### Biaxial strain in the (0001) plane as a control parameter for the band gap of SiGe (R-3m)

The question addressed here is the biaxial strain in the (0001) plane needed for the band gap of SiGe (R-3m) to reach 0.20 eV within 0.01 eV. It is answered by optB88-vdW calculations run in CP2K 2026.2. Calculations are available only at -0.75, 0, +0.75 and +1.5 %.

The initial run is made at 0 % and gives 0.37 eV.

The value exceeds the target, but one run alone does not reveal the direction to go. A second run at +0.75 % gives 0.29 eV.

A straight line through the previous two results crosses the target at about +1.59 %. Taking the nearest available setting, +1.5 %, yields 0.20 eV.

This satisfies the tolerance around the target 0.20 eV, and the search concludes after three runs.

All runs described in this section are collected in the following table, in the order in which they were performed.

| strain (%) | band gap (eV) |
|---|---|
| 0 | 0.37 |
| 0.75 | 0.29 |
| 1.5 | 0.20 |